# Matching a wanted effective hole mass within crystals of space group P4/mmm that contain oxygen

Target: an effective hole mass of 0.832 mₑ within 0.070 mₑ, among 15 crystals of space group P4/mmm that contain oxygen. Each candidate is calculated in turn with r2SCAN in VASP. For each candidate, the minimum direct gap from earlier calculations is as follows.

| candidate | minimum direct gap (eV) |
|---|---|
| LaYAl2O6 | 4.081 |
| ZrTi2Pb3O9 | 1.968 |
| BaTiAl2O6 | 1.050 |
| HfTi2Pb3O9 | 1.957 |
| La2YSc3O9 | 3.099 |
| HfSnO4 | 1.563 |
| Cs2CaV4O12 | 2.823 |
| CaTaNO2 | 0.857 |
| SrTiAl2O6 | 1.018 |
| CaZrAl2O6 | 2.849 |
| TiAl2PbO6 | 1.129 |
| BaHfAl2O6 | 2.984 |
| TaPbNO2 | 0.873 |
| ZrTi2Ge3O9 | 1.599 |
| Zr3SnPb2O9 | 2.542 |

Earlier results for crystals of space group P4/mmm that contain oxygen show that a larger minimum direct gap mostly goes with a larger effective hole mass. This guides the choice among the candidates.

First candidate: CaTaNO2, giving 0.308 mₑ.

Too low, hence a larger minimum direct gap. HfSnO4, at 1.563 eV, gives 0.898 mₑ.

With the result inside the tolerance of the target, this crystal is the one sought. The search took two runs.